Target formation energy within crystals of four elements

The target is a formation energy of -0.4674 eV/atom, within 0.1000 eV/atom. The candidates are 13 crystals of four elements. One candidate at a time is calculated with LDA in GPAW 26.7.0. Earlier calculations give the volume per atom of each candidate. The table lists these values.

| candidate | structure | volume per atom (Å³) |
|---|---|---|
| GeSb2Te2Se2 | I-4m2 | 26.7 |
| Ba2ZrTiO6 | P4/mmm | 13.2 |
| ZnAlGaS4 | I-4 | 19.8 |
| LaYCo2O6 | R32 | 10.1 |
| La2AlGaAg4 | R-3m | 20.6 |
| Ba2ZrPbO6 | P4/mmm | 14.6 |
| Ca2Mg3CdSb4 | Cm | 26.6 |
| TiAlCuPt | F-43m | 13.7 |
| Pb4Te2SeS | C2/m | 29.0 |
| LaLuAl2O6 | R32 | 10.2 |
| Al3Ga3AsP5 | P3m1 | 20.4 |
| SrCaFe4As4 | Cmmm | 16.0 |
| Mg2PbAsBr3 | P4/mmm | 26.1 |

This search draws on earlier results for crystals of four elements. In those, the formation energy was mostly higher when the volume per atom was larger. The next candidate is chosen accordingly. First, Mg2PbAsBr3 is calculated. It gives -1.0257 eV/atom. The value is too low. The search moves to a larger volume per atom. For Pb4Te2SeS, with 29.0 Å³, the result is -0.4510 eV/atom. This result meets the target of -0.4674 eV/atom. The search ends with this crystal.